Searching crystals that contain vanadium for a given density of states near the Fermi level

We search 16 crystals that contain vanadium for a density of states near the Fermi level of 0.924 states/eV per atom, within 0.030 states/eV per atom, calculating one candidate after another with r2SCAN in the unnamed plane-wave code.

We already have the mean nearest-neighbour distance for all candidates from earlier calculations. Here they are.

```
candidate  structure  mean nearest-neighbour distance (Å)
VNi3          I4/mmm                                 2.47
TiVMoC2          R3m                                 2.09
Ti2VCN2         P3m1                                 2.08
TaVWC2           R3m                                 2.12
ZrVC2           R-3m                                 2.18
V3MoN4         P-6m2                                 2.08
V7Pt           Im-3m                                 2.59
NbVN2           P3m1                                 1.90
Ta5V            Cmmm                                 2.78
V3WSi2          Fmm2                                 2.46
V5Sn            Cmmm                                 2.55
VCu2Ge        P4/mmm                                 2.55
HfTaVN3          P-6                                 2.10
TaVS5           I4mm                                 2.23
V2GeC            R3m                                 2.17
VPt             Pmma                                 2.66
```

In earlier results for crystals that contain vanadium, the density of states near the Fermi level was mostly higher where the mean nearest-neighbour distance was larger. This tells us which candidate to try next.

Starting with VCu2Ge, we get 0.505 states/eV per atom.

The result falls short, so we pick Ta5V, whose mean nearest-neighbour distance is larger at 2.78 Å. We get 1.379 states/eV per atom.

A straight line through the last two results puts the target at a mean nearest-neighbour distance of about 2.66 Å. The nearest remaining candidate is VPt, at 2.66 Å, and it gives 0.965 states/eV per atom.

Fit a straight line to the last two results and the target falls at a mean nearest-neighbour distance of roughly 2.65 Å. We take V7Pt, with 2.59 Å, and get 0.928 states/eV per atom.

That matches the target 0.924 states/eV per atom within the tolerance, so this is the crystal we wanted.